Calculations with PBEsol in VASP are used to find at which biaxial strain in the (10-10) plane the minimum direct gap of ZnSiN2 (P3m1) equals 0.52 eV, within 0.01 eV. Calculations are available only at -1, 0, +1 and +2 %.

The calculation at 0 %, the first in the series, gives 0.72 eV. As the value exceeds the target and the direction is not yet known, the next run is at +1 %. It gives 0.62 eV.

A straight line through the last two runs reaches the target at about +2.0 %. The nearest available setting is +2 %, which gives 0.52 eV. This meets the target of 0.52 eV within the tolerance, which ends the search.